We next determine the thickness of a film with (311) faces that gives Nb (bcc) a work function of 3.164 eV, within 0.020 eV, through a series of PBEsol calculations in SIESTA. Runs are available at 4, 4.5, 5 and 5.5 Å and at no other settings.

At 4.5 Å, the starting point, the result is 3.243 eV. The value lies above the target. With only one point we cannot tell the direction, so we tried 5 Å next and obtained 3.198 eV. The result moved toward the target without reaching it, so the next run goes further, to 5.5 Å. It yields 3.150 eV. That result lies within the tolerance, and no further runs were needed. The search took three runs in total.